Calculations with PBE, performed in VASP, are used to locate the biaxial strain in the (0001) plane at which LiPF6 (R-3) has a volume per atom of 11.946 Å³, within 0.030 Å³. Within this study, a crystal can be computed at 0, +1, +2 and +3 % only.

At 0 %, the starting point, the calculation returns 11.766 Å³.

It is well established that stretching a crystal usually gives it more volume. As the current result was too low, the setting +1 % was the sensible next choice, and it returned 11.944 Å³. The result falls within the tolerance, which concludes the search.